Tuning the volume per atom of InN (zinc blende) by share of In replaced by Al

The question addressed here is what share of In replaced by Al gives InN (zinc blende) a volume per atom of 15.383 Å³, allowing a deviation of 0.300 Å³. It is answered by calculations with PBEsol in VASP. Runs can be carried out at 0, 25, 50, 75 and 100 % and at no other settings.

The first run, at 100 %, gives 10.486 Å³. With the first run at the outermost setting and its value too low, only settings on the opposite side are left to consider. The next run, at 75 %, gives 11.583 Å³. The previous step approached the target without reaching it. A run further along, at 25 %, gives 14.071 Å³. Continuing beyond the last setting to 0 % gives 15.521 Å³, as the previous step had not gone far enough. The tolerance is satisfied with this run, which concludes the search after four runs. An interpolation between the runs places the exact target of 15.383 Å³ near 2.4 %.